Among 10 films that contain germanium, a crystal with a work function of 4.25 eV ± 0.03 eV is sought. Candidates are calculated one by one with PBEsol in VASP. The candidates and their mean nearest-neighbour distance, taken from earlier calculations:

| candidate | crystal structure | film | mean nearest-neighbour distance (Å) |
|---|---|---|---|
| SnGeSiC(11-20) | P3m1 | 5.6 Å | 2.046 |
| PdPtGe2(100) | Pmn2_1 | 5.5 Å | 2.459 |
| NiSiGe(110) | half-Heusler | 3.9 Å | 2.321 |
| TiNbGe2(010) | Cmmm | 9.4 Å | 2.605 |
| GeSb2Te2Se2(10-11) | R-3m | 7.1 Å | 2.661 |
| LaCu2Ge2(100) | I4/mmm | 6.3 Å | 2.551 |
| ZrGeSb(100) | P4/nmm | 5.7 Å | 2.799 |
| YTiGe(100) | P4/nmm | 6.0 Å | 2.732 |
| TiSiGe(100) | C2/m | 20.6 Å | 2.525 |
| Ni2SiGe(100) | P2_1 | 9.2 Å | 2.332 |

For films that contain germanium, earlier results indicate that the work function is mostly smaller when the mean nearest-neighbour distance is larger. This is used to select candidates. Run 1: Ni2SiGe(100), work function 4.67 eV. The value is above the target. The next candidate, LaCu2Ge2(100), has a larger mean nearest-neighbour distance (2.551 Å) and gives 4.00 eV. From the last two results, a linear estimate places the target at a mean nearest-neighbour distance of about 2.469 Å. The candidate nearest to this is PdPtGe2(100), with a mean nearest-neighbour distance of 2.459 Å. It gives 4.64 eV. A straight line through the previous two results gives a mean nearest-neighbour distance of about 2.515 Å for the target. Next is TiSiGe(100) (2.525 Å), the nearest remaining, with 4.24 eV. This crystal satisfies the tolerance for the target value 4.25 eV, which ends the search after four runs.